Finding a target product of resistivity and mean free path among elemental crystals

Which of these 13 elemental crystals has a product of resistivity and mean free path of 3.90 ×10⁻¹⁶ Ω m², to within 0.20 ×10⁻¹⁶ Ω m²? We find out by calculating candidates one after another with WC in FLEUR. Structural relaxation was done separately and earlier, with PBEsol. Here is the Fermi velocity of each candidate, taken from earlier calculations:

| candidate | structure | mean Fermi velocity (×10⁵ m/s) |
|---|---|---|
| Zn | hcp | 14.6 |
| Nb | bcc | 5.7 |
| Re | hcp | 5.2 |
| Tc | hcp | 5.2 |
| Os | hcp | 8.0 |
| Li | fcc | 8.0 |
| Rh | fcc | 6.3 |
| Cu | fcc | 10.9 |
| Mo | bcc | 8.1 |
| Li | hcp | 7.7 |
| In | I4/mmm | 15.2 |
| Au | I4/mmm | 13.4 |
| V | bcc | 4.1 |

For elemental crystals, earlier results point to a trend: the Fermi velocity and the product of resistivity and mean free path mostly rise together. So a higher Fermi velocity suggests a larger product of resistivity and mean free path, and we pick accordingly.

Starting with Au, we get a product of resistivity and mean free path of 8.40 ×10⁻¹⁶ Ω m². The result is above target, so a lower Fermi velocity is called for. Nb has 5.7 ×10⁵ m/s and comes out at 3.85 ×10⁻¹⁶ Ω m². The search is done, since this crystal is the match. Total: two runs.